We sought the biaxial strain in the (110) plane at which the density of Ba2ZrTiO6 (P4/mmm) reaches 5.987 g/cm³ to within 0.020 g/cm³, using PET-OMat-S+D3(BJ) calculations in UPET 0.3.1. Runs are available at -2, -1, 0, +1 and +2 % and at no other settings.

The first calculation, at 0 %, gave 6.075 g/cm³.

It is known that stretching a crystal usually lowers its density. With the current value too high, the search moved to +1 %, where the result was 5.992 g/cm³. The result is within the tolerance, and no further runs were needed. In total the search took two runs.